### Finding a crystal with a chosen effective hole mass among crystals of four elements

Among 8 crystals of four elements, we search for one with an effective hole mass of 0.540 mₑ within 0.004 mₑ, calculating each candidate separately with revPBE+D3 in SIESTA.

For each candidate, the minimum direct gap was already available from earlier calculations:

```
candidate    structure  minimum direct gap (eV)
Mg6ZnCdS8         Cmmm                     1.22
ZnCd2Hg2S5        Imm2                     0.81
MgCd2Te2Se        P3m1                     0.73
MgZn2Te2Se        P3m1                     0.83
BiSbTe2S           R3m                     0.54
Mg3Cd4HgSe8         Pm                     1.21
Bi2Sb2Se3S3        R3m                     0.31
Zn6Te2SeS3        P31m                     1.05
```

The choice was guided by earlier results for crystals of four elements, among which those with a larger minimum direct gap mostly also have a larger effective hole mass.

1. The first candidate is Zn6Te2SeS3, and its effective hole mass comes out as 0.328 mₑ.
2. Since the value is too low, the next candidate is Mg6ZnCdS8, with a larger minimum direct gap of 1.22 eV. Its result is 0.538 mₑ.

This crystal is therefore the one the search was looking for.